# Screening of crystals that contain phosphorus for a target volume per atom

The question was which of 9 crystals that contain phosphorus would reach a volume per atom of 18.83 Å³, to within 0.50 Å³. To answer it, the volume per atom was calculated for one candidate after another with PBE, using VASP 6.6.1.

Before the search began, the mean atomic mass of each candidate was known. It is given below.

| candidate | mean atomic mass (u) |
|---|---|
| CaHgP (P-62m) | 91 |
| Ga2P3H3O9 (P6_3/m) | 22 |
| Ga4SbAs2P (Pmm2) | 73 |
| Ga7As5P2 (R3m) | 66 |
| TaAsP (P4/mmm) | 96 |
| AlGa5As3P3 (Pm) | 58 |
| Ga6Sb3AsP2 (P31m) | 77 |
| MnFeP (P4/nmm) | 47 |
| Ga2In3As3P2 (R3m) | 77 |

Earlier results for crystals that contain phosphorus showed that those with a higher mean atomic mass mostly had a larger volume per atom, and this was used to guide the choice of candidates.

First, Ga6Sb3AsP2 was calculated, giving a volume per atom of 25.77 Å³. To bring the value down, a candidate with a lower mean atomic mass was needed. The choice was MnFeP, at 47 u, and its result was 11.84 Å³. Because the result was too low, the search turned to a higher mean atomic mass. Ga4SbAs2P, with a mean atomic mass of 73 u, gave 24.47 Å³. A straight line through the last two results put the target at a mean atomic mass of about 61 u. Of the remaining candidates, AlGa5As3P3 came closest, with 58 u, and it gave 22.22 Å³. The search was stopped because no untried candidate had a mean atomic mass between 47 u and 58 u, which was the range where the results and the search rule placed the wanted crystal. The nearest value found was 22.22 Å³, for AlGa5As3P3.